Finding the biaxial strain in the (001) plane that gives Rb2S (antifluorite) a chosen volume per atom

For Rb2S (antifluorite), we look for the biaxial strain in the (001) plane at which the volume per atom comes to 36.416 Å³, within 0.080 Å³. Each run is a calculation with PBEsol in Quantum ESPRESSO. Calculations are available only at the following settings: -1.6, -0.8, 0, +0.8 and +1.6 %.

At 0 %, the first calculation gives 37.224 Å³. The value so far is too high. Since stretching a crystal usually gives it more volume, the next setting should lie on the side this indicates, so we try -1.6 %. It gives 36.470 Å³. The result lies within the tolerance, so no further runs are needed.